# Searching crystals that contain gallium for a given band gap

The question is which of 11 crystals that contain gallium has a band gap of 3.53 eV, within 0.10 eV. I calculated the band gap with PBEsol0 in VASP 6.6.1, one candidate at a time. For the geometries, I used structures that had already been relaxed with PBEsol, a different method.

These are the candidates, along with their mean atomic mass, which is already known:

| candidate | structure | mean atomic mass (u) |
|---|---|---|
| ScGa2InO6 | R3 | 39.5 |
| ScAlGa2O6 | R3 | 30.7 |
| GaSb | wurtzite | 95.7 |
| AlGaP2S8 | C2 | 34.6 |
| AlGaIn2Sb4 | P-42m | 101.7 |
| AlGaCu2O4 | P-3m1 | 36.0 |
| Al2GaN3 | P3m1 | 27.6 |
| Al2Ga4As3P3 | P1 | 54.2 |
| ScAl2GaN4 | P-42m | 28.1 |
| GaInO3 | R3c | 46.5 |
| Al3GaSb4 | P-43m | 79.7 |

For crystals that contain gallium, earlier results suggest that those with a higher mean atomic mass mostly have a smaller band gap. That helps narrow down which candidate to try. Starting with AlGaP2S8, the calculated band gap is 3.65 eV. That's above the target. Next is AlGaCu2O4, whose mean atomic mass is higher at 36.0 u, and it gives 3.59 eV. This one meets the target of 3.53 eV, so the search ends here after two runs.